From a set of 12 crystals of space group Cm, a crystal with an estimated Vickers hardness of 2.6 GPa, allowing a deviation of 0.4 GPa, is to be found. Each candidate is calculated individually in SevenNet at the SevenNet-l3i5 level.

The bulk modulus of each candidate, known from earlier calculations, is listed below.

```json
[
  {"candidate": "Si4Ge3SnC2", "bulk modulus (GPa)": 97},
  {"candidate": "Al2B2SbAs3", "bulk modulus (GPa)": 61},
  {"candidate": "B6PN5", "bulk modulus (GPa)": 308},
  {"candidate": "Ga4InSb5", "bulk modulus (GPa)": 27},
  {"candidate": "AlIn4Sb5", "bulk modulus (GPa)": 38},
  {"candidate": "Si3GeC2", "bulk modulus (GPa)": 113},
  {"candidate": "Si5Ge6Sn", "bulk modulus (GPa)": 70},
  {"candidate": "Ga4In4As3P5", "bulk modulus (GPa)": 59},
  {"candidate": "AlGa2InSb3As", "bulk modulus (GPa)": 42},
  {"candidate": "Al6PN5", "bulk modulus (GPa)": 166},
  {"candidate": "Al2In3As3P2", "bulk modulus (GPa)": 59},
  {"candidate": "Ga6PN5", "bulk modulus (GPa)": 137}
]
```

In earlier results for crystals of space group Cm, the estimated Vickers hardness is mostly higher when the bulk modulus is higher. The selection of candidates is based on this.

1. For Al2B2SbAs3, the first candidate, the calculated estimated Vickers hardness is 5.0 GPa.
2. The last result exceeds the target. A candidate with a lower bulk modulus is therefore calculated: AlIn4Sb5 (38 GPa), which yields 2.0 GPa.
3. From the last two results, a linear estimate points to a bulk modulus of roughly 43 GPa. Among those left, AlGa2InSb3As is closest with 42 GPa. It returns 2.7 GPa.

This is within the tolerance around the target of 2.6 GPa, so this crystal is the one sought. The search is ended after three runs.